Target: electron affinity of 5.55 eV, tolerance 0.03 eV, among 8 sheets that contain tin. Electron affinity is computed per candidate, using LDA in VASP. The crystal structures used here had been relaxed with r2SCAN+D3(BJ). Band gap of the candidates, from earlier calculations:

```
candidate          form  band gap (eV)
SnSeS      single layer          0.883
Pt2Sn3S10  single layer          1.601
SnPbI6         2 layers          0.760
Sn3TeSe8   single layer          0.342
HfSn3S8        2 layers          0.781
ZrSnS4     single layer          0.194
ZrSn2S6    single layer          0.848
Sn2SeS3    single layer          0.864
```

Earlier results on sheets that contain tin show a trend: where band gap is larger, electron affinity is mostly smaller. Candidates are chosen with this in mind. First candidate: SnSeS. Electron affinity: 5.48 eV. This lies below the target. A crystal with a smaller band gap is tried next: ZrSn2S6, at 0.848 eV. The result is 5.94 eV. Result too high. Next candidate Sn2SeS3, band gap 0.864 eV, larger than before. Result 5.53 eV. That matches the target of 5.55 eV, so this crystal is the answer. Search closed after three runs.